The question is at which biaxial strain in the (0001) plane the density of GaInSb2 (P3m1) equals 5.370 g/cm³, to within 0.010 g/cm³. It is answered by SevenNet-0 calculations carried out in SevenNet. Runs are available only at the following settings: -2, -1, 0, +1 and +2 %.

At +2 %, the calculated value is 5.222 g/cm³. The current result is too low. It is known that stretching a crystal usually lowers its density. Accordingly, +1 % is chosen next. Result: 5.279 g/cm³. A straight line through the last two runs reaches the target at about −0.6 %. The nearest available setting is −1 %, which gives 5.399 g/cm³. Since the results at −1 % and +1 % bracket the target, 0 % is chosen next. Result: 5.339 g/cm³. Since the target of 5.370 g/cm³ lies between the results for the adjacent settings −1 % and 0 %, and neither is within the tolerance, the search stops here. Best result: −1 %, with 5.399 g/cm³. The straight line joining both results crosses the target at roughly −0.5 %.